The question is which biaxial strain in the (001) plane gives Ca3PbF8 (Cmmm) a density of 4.70 g/cm³, within 0.01 g/cm³. It was answered by calculations with PBEsol in SIESTA. Bear in mind that we can only look at -3, -1.5, 0, +1.5 and +3 %, since those are the settings for which runs can be done here.

The search begins at 0 %, which gives 4.63 g/cm³.

The value so far is too low. Since stretching a crystal usually lowers its density, the next setting to try is −3 %, which gives 4.77 g/cm³.

From the last two runs, a linear estimate places the target at about −1.5 %. At −1.5 %, the closest available setting, the result is 4.70 g/cm³.

This is within the tolerance of the target, so the search stops here after three runs.